The aim is to find, among 10 crystals that contain aluminium, one with a c-axis lattice thermal conductivity at 300 K of 9 W/(m K) within 1 W/(m K). Candidates are calculated one by one using PET-OMat-S in UPET 0.3.1.

Earlier calculations give the following values of transverse speed of sound for the candidates.

```
candidate           transverse speed of sound (km/s)
AlIn5Sb3As3 (P3m1)                             1.987
Al2SbP (P-4m2)                                 3.211
AlBO3 (R-3c)                                   5.993
Al5SbAs3P (R3m)                                3.253
Al2Se3 (R-3c)                                  2.858
AlGa2In2N5 (I-4m2)                             3.729
ScAlGa2N4 (P-4m2)                              4.120
Al2InAsP2 (P3m1)                               3.234
Al3Ga2InSb6 (P3m1)                             2.281
ScAlN2 (P3m1)                                  4.324
```

The choice of candidate is guided by earlier results for crystals that contain aluminium: in these, the transverse speed of sound and c-axis lattice thermal conductivity at 300 K mostly rise together, so a higher transverse speed of sound points to a higher c-axis lattice thermal conductivity at 300 K.

For the first candidate, ScAlGa2N4, the result is 34 W/(m K). As the value exceeds the target, a crystal with a lower transverse speed of sound is chosen next. This is AlIn5Sb3As3, at 1.987 km/s, and the result is 4 W/(m K). Drawing a straight line through the two most recent results points to a transverse speed of sound near 2.343 km/s. We therefore try Al3Ga2InSb6 (2.281 km/s) and obtain 9 W/(m K). This is the crystal the search was looking for, so it ends here.